For Rb2TaNbO6 (Pmm2), we vary the pressure until the minimum direct gap matches 2.52 eV within 0.03 eV. All runs use r2SCAN in Quantum ESPRESSO. The available settings are limited to 0, 5, 10 and 20 GPa.

A first run at 0 GPa gives a value of 2.82 eV. Because the first run already sits at the end of the available range and its result is too high, the search continues on the one remaining side with 5 GPa, which yields 2.50 eV. This lies within the tolerance of the target, and the search ends here.